## A wanted volume per atom among crystals that contain cadmium

The search covers 12 crystals that contain cadmium and looks for a volume per atom of 25.60 Å³ ± 0.50 Å³. Each candidate gets its own MS1 calculation in VASP. Already known for each candidate is the mean atomic mass, listed here:

| candidate | structure | mean atomic mass (u) |
|---|---|---|
| BeCd3S4 | I-42m | 59 |
| Cd2SiGeP4 | I-4 | 56 |
| CdSiAs2 | I-42d | 73 |
| CdSnP2 | I-42d | 73 |
| ZnCd3S4 | I-42m | 66 |
| Li2CdSiTe4 | I-42m | 83 |
| CdAu2SiTe4 | I-42m | 131 |
| BeCdTeSe | P3m1 | 82 |
| CdSiP2 | I-42d | 51 |
| TiCdN2 | I-42d | 47 |
| CdPd | CsCl type | 109 |
| MgCdS2 | P3m1 | 50 |

Among crystals that contain cadmium, earlier results show that a higher mean atomic mass mostly goes with a larger volume per atom. This guides the choice.

For CdSiAs2, the first candidate, the calculation gives 24.07 Å³. The result stays under the target. The next candidate, BeCdTeSe, has a higher mean atomic mass (82 u) and gives 25.62 Å³. This crystal is the one the search looks for, and the search ends after two runs.